Screening crystals that contain tin for a given density

Which of 12 crystals that contain tin has a density of 9.2 g/cm³, within 0.2 g/cm³? The density is calculated with PET-OMat-S in UPET, one candidate at a time. The table gives the mean atomic mass of every candidate, already known before the search.

| candidate | structure | mean atomic mass (u) |
|---|---|---|
| SiGe4Sn3 | P-43m | 84.34 |
| Si5SnC6 | C2 | 27.60 |
| ZrHfSnSe6 | P3m1 | 95.81 |
| Co3Sn2SeS | R3m | 75.04 |
| GeSn6C5 | P3m1 | 70.41 |
| ZrSnO4 | Pnc2 | 45.66 |
| Sn3PbS4 | Pm-3m | 86.45 |
| GaCu2Ag4Sn | Amm2 | 93.38 |
| CuAuSn2 | P3m1 | 124.48 |
| Fe7Sn4 | P-6m2 | 78.70 |
| ZnSnPbCl6 | P312 | 67.11 |
| Sc2Sn2O7 | Fd-3m | 39.94 |

In earlier results for crystals that contain tin, a higher density was mostly found together with a higher mean atomic mass. This steers the choice. For ZrSnO4, taken first, the calculated density is 6.0 g/cm³. Too low, so next a crystal with a higher mean atomic mass: GaCu2Ag4Sn (mean atomic mass 93.38 u), which gives 9.2 g/cm³. Match found: this is the crystal that was looked for. Search closed.